The aim is to find the pressure at which Bi2S2O (P4/nmm) has a band gap of 1.00 eV within 0.01 eV, using r2SCAN+rVV10 calculations in VASP 6.6.1. The geometries come from a prior relaxation with HSE06+D3. Runs are available only at 0, 2, 4 and 8 GPa.

The search starts at 0 GPa, where the value is 1.07 eV. The first result, obtained at the outermost setting, exceeds the target. All remaining settings therefore lie in one direction, and the next run, with 2 GPa, gives 1.03 eV. A straight line through the last two runs reaches the target at about 3.5 GPa. The nearest available setting, 4 GPa, gives 0.98 eV. Between the adjacent settings 2 GPa and 4 GPa the result crosses 1.00 eV, yet neither run is within the tolerance. Of the two, 4 GPa is closer, giving 0.98 eV. A linear estimate puts the crossing at about 3.2 GPa.